### A crystal with the wanted Fermi velocity among crystals of space group P4/mmm that contain iridium

Which of these 15 crystals of space group P4/mmm that contain iridium has a Fermi velocity of 2.193 ×10⁵ m/s, within 0.100 ×10⁵ m/s? I calculated the Fermi velocity one candidate at a time with PBEsol in GPAW 26.7.0.

From earlier calculations, the volume per atom of each candidate is already known:

```json
[
  {"candidate": "NiIr", "volume per atom (Å³)": 12.285},
  {"candidate": "NbIr", "volume per atom (Å³)": 15.513},
  {"candidate": "Al2Ir", "volume per atom (Å³)": 16.910},
  {"candidate": "Ir2SiGe", "volume per atom (Å³)": 13.921},
  {"candidate": "VIr", "volume per atom (Å³)": 13.498},
  {"candidate": "TaRhIr2", "volume per atom (Å³)": 14.539},
  {"candidate": "Ti2AlIr", "volume per atom (Å³)": 15.162},
  {"candidate": "AlFe2Ir", "volume per atom (Å³)": 12.413},
  {"candidate": "TiIr2W", "volume per atom (Å³)": 14.688},
  {"candidate": "AlGaIr2", "volume per atom (Å³)": 13.636},
  {"candidate": "MnGa2Ir", "volume per atom (Å³)": 13.466},
  {"candidate": "TaIr2Mo", "volume per atom (Å³)": 15.049},
  {"candidate": "TaVIr2", "volume per atom (Å³)": 14.539},
  {"candidate": "TaIr", "volume per atom (Å³)": 15.632},
  {"candidate": "Co2AgIr", "volume per atom (Å³)": 13.040}
]
```

The choice leans on earlier results for crystals of space group P4/mmm that contain iridium, where a larger volume per atom has mostly meant a higher Fermi velocity.

AlGaIr2 goes first and comes out at 3.499 ×10⁵ m/s. Too high. Going to a smaller volume per atom, I picked AlFe2Ir (12.413 Å³), which gives 2.203 ×10⁵ m/s. That is the one. Finished after two runs.